# Selecting from crystals of space group P4/mmm by formation energy

We searched 10 crystals of space group P4/mmm for one with a formation energy of -0.719 eV/atom, to within 0.100 eV/atom. Candidates were calculated one after the other with SevenNet-0 in SevenNet 0.13.0.

From earlier calculations, the mean nearest-neighbour distance of each candidate is known. We list these values here.

| candidate | mean nearest-neighbour distance (Å) |
|---|---|
| Ba2SrHf3O9 | 2.26 |
| CaYAsS | 2.87 |
| Sr2NbSnO6 | 2.22 |
| Ca2SnPbO6 | 2.22 |
| Ti2Ta2NbIr5 | 2.77 |
| Sr3Ru2SnO9 | 2.16 |
| Sr2TiNbS6 | 2.55 |
| BaSnSO2 | 2.40 |
| Mn3Al6CoCu2 | 2.55 |
| Sr3HfTi2O9 | 2.14 |

For crystals of space group P4/mmm, earlier results indicate that the formation energy is mostly higher where the mean nearest-neighbour distance is larger. The choice of candidates follows this trend.

1. For the first candidate, Sr3HfTi2O9, the calculation yields a formation energy of -3.241 eV/atom.
2. The value lies below the target. A crystal with a larger mean nearest-neighbour distance is therefore next: Ti2Ta2NbIr5, whose mean nearest-neighbour distance is 2.77 Å. It gives -0.676 eV/atom.

This crystal therefore meets the requirement, and no further candidates need to be calculated.